From 11 crystals of space group P-3m1, a crystal is to be identified whose band gap is 1.662 eV, within 0.080 eV. The band gap is obtained one candidate at a time from PBE+D3 calculations in CP2K 2026.2. For each candidate, the mean nearest-neighbour distance has already been calculated. The values are as follows.

```
candidate  mean nearest-neighbour distance (Å)
Ca2NF                                    2.453
GeSnSe4                                  2.700
LuF3                                     2.225
GaInCu2O4                                1.929
CaMg2Sb2                                 2.934
BiTe                                     3.132
LiGaSe2                                  2.653
CaMg2N2                                  2.227
SrMg2N2                                  2.294
In2SeS                                   2.610
ZnCd5Se6                                 2.809
```

Among crystals of space group P-3m1, the band gap has in earlier results mostly fallen as the mean nearest-neighbour distance rises, and the search is guided accordingly. The search begins with CaMg2Sb2. Its band gap is calculated to be 0.831 eV. As the value falls short of the target, the next candidate should have a smaller mean nearest-neighbour distance. This is ZnCd5Se6, at 2.809 Å, which gives 0.000 eV. The rule of thumb fails for ZnCd5Se6, whose result moved away from the target. The mean nearest-neighbour distance is thus not decisive on its own, and further candidates are calculated. Since the value is too low, a candidate with a smaller mean nearest-neighbour distance is chosen, namely Ca2NF (2.453 Å). The calculation gives 1.658 eV. This lies within the tolerance, and the crystal is accordingly the one sought.